## Screening crystals that contain tin by shear modulus

Task: which of 14 crystals that contain tin has a shear modulus of 157.46 GPa, within 3.00 GPa? We calculate the shear modulus with PET-MAD-S 1.6 in UPET 0.3.1, one candidate at a time.

Here is the volume per atom for each candidate, taken from earlier calculations.

| candidate | structure | volume per atom (Å³) |
|---|---|---|
| Sn3PbSe4 | Pm-3m | 27.988 |
| Ge2SnTe2S | Cm | 27.586 |
| CaSn3Te4 | Pm-3m | 32.448 |
| MgZn3Si2Sn2N8 | C2 | 11.875 |
| AlAuSn2 | P-3m1 | 23.058 |
| Cd2SnF6 | Cmcm | 14.007 |
| Ge3SnTe4 | Pm-3m | 28.140 |
| Pt5SnPb | P4/mmm | 18.164 |
| SiSn3Se8 | C2/m | 25.410 |
| AgAuSn | R3m | 20.396 |
| Li2MgGe2Sn | R3m | 21.101 |
| Si4Ge3SnC8 | R3m | 11.658 |
| Si2Ge7Sn | R3m | 23.490 |
| TiSi2Ge4Sn | P222_1 | 24.076 |

Which candidate comes next? For crystals that contain tin, earlier results help. A larger volume per atom there mostly means a lower shear modulus. The search begins with Cd2SnF6, which gives 27.36 GPa. This is too low. So we pick a crystal with a smaller volume per atom: Si4Ge3SnC8, with 11.658 Å³. It gives 155.59 GPa. This matches the target of 157.46 GPa. The search ends here.